Search among crystals that contain beryllium for a target minimum optical phonon frequency

Which of 13 crystals that contain beryllium has a minimum optical phonon frequency of 47 cm⁻¹, within 5 cm⁻¹? The minimum optical phonon frequency is calculated with PBEsol in the unnamed plane-wave code, one candidate at a time.

The following table gives the known mean atomic mass of each candidate.

\begin{tabular}{lr}
\hline
candidate & mean atomic mass (u) \\
\hline
Be2SiSnP4 (I-4) & 36.1 \\
BeAg2SnSe4 (I-4) & 82.4 \\
Be3Al (P-6m2) & 13.5 \\
Be2CdHgS4 (P3m1) & 57.4 \\
BeTeO4 (I-4) & 33.4 \\
Zn4BeSe5 (I-4) & 66.5 \\
Be3Ga (P-6m2) & 24.2 \\
RbBe2BO3F2 (R32) & 22.3 \\
Mg4BeSe5 (I-4) & 50.1 \\
Be2Cd2Te3Se (C2) & 88.1 \\
BeTe (wurtzite) & 68.3 \\
BeCd3Se2S2 (Cmm2) & 71.0 \\
MgBe2N2 (P-3m1) & 14.1 \\
\hline
\end{tabular}

Among crystals that contain beryllium, those with a higher mean atomic mass have mostly had a lower minimum optical phonon frequency in earlier results, and the search uses this. The first candidate is BeAg2SnSe4, with a minimum optical phonon frequency of 27 cm⁻¹. The result lies below the target, so BeCd3Se2S2 is tried next, as its mean atomic mass is lower (71.0 u). It gives 47 cm⁻¹. The result is within the tolerance. This crystal is the one sought, found after two runs.